The question is this. At what pressure does the lattice parameter a of Fe5Ni2Pt3 (P4/mmm) reach 2.6278 Å, within 0.0020 Å? We answer it with PBEsol calculations in VASP 6.6.1. Runs are only possible at 0, 2.5, 5 and 10 GPa.

The first run is at 2.5 GPa. It gives 2.6170 Å. The current value is too low. It is known that pressure usually shortens the lattice parameters. This points towards 0 GPa, which gives 2.6269 Å. This meets the target of 2.6278 Å. We stop here.